To see where the lattice parameter b of RuPSe (P2_1/c) comes to 5.98 Å within 0.02 Å, I varied the share of P replaced by Te and calculated each case with CHGNet 0.3.0+D3(BJ) in the chgnet package. The settings available to me are 0, 8.33, 12.5 and 25 %, and nothing in between.

At 0 %, the first result was 5.81 Å. The value from my first run was too low, and that run had used the last setting available in that direction. That left one side only, so I tried 12.5 % and got 5.93 Å.

Still not far enough, so I pushed on to 25 %, which gave 6.01 Å. I could not find a setting within the tolerance. The target, 5.98 Å, lies between what I got for 12.5 % and for 25 %, which are next to each other in the list. 25 % is closer, with 6.01 Å, and linear interpolation suggests the target would be reached near 20.3 %.